At which biaxial strain in the (100) plane does the volume per atom of Mg2Al3GaO8 (C2/m) come to 9.630 Å³, within 0.010 Å³? This is determined below with PBE in VASP. The settings considered here are restricted to -2.4, -1.6, -0.8 and 0 %.

An initial run is made at 0 % and results in 9.807 Å³.

It is known that stretching a crystal usually gives it more volume. With the current value too high, the calculation was therefore repeated at -1.6 %, which yielded 9.632 Å³.

The result is therefore sufficiently close to the target of 9.630 Å³, and no further runs were needed.